For 11 films that contain iron, the maximum atomic spin moment is computed candidate by candidate with WC in SIESTA until one reaches 2.99 μB within 0.06 μB. All structures had been relaxed with PBE prior to these calculations.

For each candidate, the density of states near the Fermi level is available from earlier calculations and is given in the table below.

```
candidate,crystal structure,film,DOS within 0.2 eV of the Fermi level (states/eV per atom)
FeB(010),–,"7 Å, Fe at the surface",0.965
Fe2NiPt(110),Pmmm,4.3 Å,1.100
Fe3Ni2(001),C2/m,16.5 Å,0.909
Fe2TeSe(11-20),P-6m2,8.0 Å,1.304
FeCo(110),CsCl type,6.0 Å,0.751
FeNiB2(010),Amm2,8.7 Å,0.522
FeNi3(111),Cu3Au type,8.2 Å,0.856
Fe3Co2B5(010),–,"7 Å, Co at the surface",0.842
ZnFeNiSn(110),P4mm,8.6 Å,0.554
TiFeSb4(100),I422,13.3 Å,0.588
FeCo2Pt3(010),C2/m,5.7 Å,1.361
```

Earlier results for films that contain iron show that a higher density of states near the Fermi level mostly accompanies a larger maximum atomic spin moment. This trend guides the choice of candidates.

For TiFeSb4(100), the first candidate, the calculated maximum atomic spin moment is 2.53 μB.

The last value lies below the target. Moving to a higher density of states near the Fermi level, Fe3Co2B5(010) (0.842 states/eV per atom) is calculated, and 1.34 μB is obtained.

The rule of thumb fails for Fe3Co2B5(010), showing that density of states near the Fermi level is an incomplete guide. Further candidates are evaluated. To bring the value up, I chose Fe2TeSe(11-20), whose density of states near the Fermi level is higher at 1.304 states/eV per atom. Its result was 3.22 μB.

The next candidate, Fe2NiPt(110), has a lower density of states near the Fermi level of 1.100 states/eV per atom, chosen because the last result was too high. Its result is 2.96 μB.

With this result, the crystal matching the target of 2.99 μB is found.